Calculations with rSCAN in VASP are made for one candidate at a time, to find which of 12 elemental crystals has a Debye temperature of 667.7 K within 20.0 K. The mean nearest-neighbour distance of each candidate is known from earlier calculations and is listed below.

| candidate | structure | mean nearest-neighbour distance (Å) |
|---|---|---|
| Re | fcc | 2.7520 |
| C | diamond | 1.5397 |
| Sn | diamond | 2.8458 |
| W | bcc | 2.7334 |
| Ir | fcc | 2.7247 |
| Au | fcc | 2.9165 |
| Rh | fcc | 2.6884 |
| Ag | fcc | 2.8985 |
| Ru | fcc | 2.6777 |
| Si | diamond | 2.3535 |
| Mo | bcc | 2.7277 |
| Ge | diamond | 2.4628 |

For elemental crystals, a larger mean nearest-neighbour distance has mostly been found together with a lower Debye temperature. The next candidate is chosen on this basis.

Au is calculated first and yields 138.0 K. This is too low, so a crystal with a smaller mean nearest-neighbour distance is taken next: Ge, with 2.4628 Å. It gives 373.8 K. Too low a value is obtained, so the search moves to a smaller mean nearest-neighbour distance. For Si, with 2.3535 Å, the result is 663.4 K. This crystal matches the target of 667.7 K, and the search is stopped.